For TaNb3C3 (R3m), the biaxial strain in the (0001) plane is adjusted until the mean nearest-neighbour distance comes to 2.2061 Å, within 0.0008 Å. The mean nearest-neighbour distance is calculated with PBE in the unnamed code. Runs are available only at 0, +0.5, +1 and +1.5 %.

Starting at +0.5 %, the calculation gives 2.2041 Å. So far the result is too low. Because stretching a crystal usually moves its atoms apart, the search moved to +1.5 %. That run gave 2.2115 Å. A straight line through the last two results meets the target near +0.77 %. The run at +1 % gives 2.2079 Å. No available setting reaches 2.2061 Å within the tolerance. The bracketing neighbours are +0.5 % and +1 %. The closest result is 2.2079 Å, from +1 %. A straight line through both results crosses the target at roughly +0.76 %.